This work finds, by r2SCAN calculations with VASP 6.6.1, the biaxial strain in the (0001) plane for which the density of BaTiO3 (R3m) equals 5.86 g/cm³ to within 0.01 g/cm³. Runs are available at 0, +0.5, +1 and +1.5 % and at no intermediate values.

Initially, at 0 %, the value is 5.96 g/cm³. The value so far is too high. Since stretching a crystal usually lowers its density, the next run uses +1 % and gives 5.86 g/cm³. This lies within the tolerance of the target, so the search ends after two runs.